I have 13 crystals that contain magnesium to choose from, and I want one with an entropy at 298 K of 28 J/(K·mol of atoms) within 1 J/(K·mol of atoms). I compute the entropy at 298 K for one candidate at a time, with PBEsol in VASP. Here are the known values of the volume per atom for the candidates, taken from earlier calculations.

```
candidate,structure,volume per atom (Å³)
MgNiP,half-Heusler,14.228
Mg4AgPd3Sb4,P-43m,20.994
MgAg,CsCl type,17.693
KMgH3,cubic perovskite,12.561
Mg3CdO4,Pm-3m,10.615
Mg2TeS,I-42d,27.390
Mg3CdTe4,P-43m,33.591
MgAgBi,half-Heusler,24.327
Mg3ScB8,P6/mmm,9.545
Li2MgZnAs2,P-4m2,18.203
Mg2RuH6,Fm-3m,7.874
Mg3As2,P-3m1,21.014
LaMg3,Fm-3m,25.590
```

Earlier results for crystals that contain magnesium show that those with a larger volume per atom mostly have a higher entropy at 298 K, and I used this to guide my choice.

1. I started with MgAg. Its entropy at 298 K comes out as 38 J/(K·mol of atoms).
2. The value is above the target. I therefore chose Mg3CdO4, with its smaller volume per atom of 10.615 Å³, and got 20 J/(K·mol of atoms).
3. A straight line through the last two results puts the target at a volume per atom of about 13.761 Å³. Of the remaining candidates, MgNiP comes nearest (14.228 Å³), and it gives 27 J/(K·mol of atoms).

This crystal meets the target of 28 J/(K·mol of atoms), and I stopped the search here.